The aim is to find the biaxial strain in the (0001) plane at which the in-plane stress of Ti2TeSe3 (P3m1) reaches 0.61 GPa, within 0.10 GPa. This is determined by calculations with PBE+D3(BJ) in GPAW. Runs can be performed at -1, -0.5, +0.5 and +1 %, and at no other setting.

A first calculation at +1 % gives 1.12 GPa.
It is known that more stretching needs more tensile stress. As the value was too high, the search moved to −0.5 %, and the result was −0.55 GPa.
From a straight line through the two latest runs, the target lies at about +0.54 %. The nearest setting available is +0.5 %. It gives 0.56 GPa.
This meets the target within the tolerance. In total, three runs were needed.